For Li5PS4Cl2 (Amm2), the biaxial strain in the (001) plane is sought at which the effective hole mass comes to 1.41 mₑ (within 0.01 mₑ). The runs use r2SCAN in GPAW. Only the settings -1, -0.5, 0 and +0.5 % are available for runs.

The first run, at 0 %, gives 1.47 mₑ. Too high. With one run the direction is unknown, so a second run is made at +0.5 %. It gives 1.52 mₑ. A linear estimate from the last two runs gives about -0.60 %. The next run uses the nearest setting, -0.5 %, and gives 1.41 mₑ. That is within the tolerance. The search stops here, after three runs.